For Zr3NbC4 (R-3m), we searched for the biaxial strain in the (0001) plane at which the strain normal to the plane equals 0.659 % to within 0.100 %, using PBEsol as implemented in VASP. The setting can take only the values -2, -1, +1 and +2 %, and no other values were available for the calculations.

The search begins at +2 %, with a result of −1.201 %. Our value is too low. We know that a crystal that is stretched in a plane usually gets thinner across it, so the next setting to try is −1 %, and it yields 0.612 %. That result lies within the tolerance, so the search stops after two runs.